**Locating the pressure at which Ba2N (R-3m) attains a given c-axis Drude plasma energy**

We seek the pressure at which the c-axis Drude plasma energy of Ba2N (R-3m) equals 0.670 eV to within 0.020 eV. The calculations use r2SCAN as implemented in VASP 6.6.1. Runs are limited to 0, 0.5, 1 and 2 GPa, and no intermediate settings are available.

A first calculation is made at 0 GPa and gives 0.569 eV. A value that is too low at the outermost setting leaves only one direction for the search. The next run therefore used 1 GPa, and the value obtained was 0.793 eV. A linear estimate from the last two results places the target near 0.45 GPa. We therefore run at 0.5 GPa, the closest available setting, and obtain 0.670 eV. The result is within the tolerance of the target value, so no further runs are needed.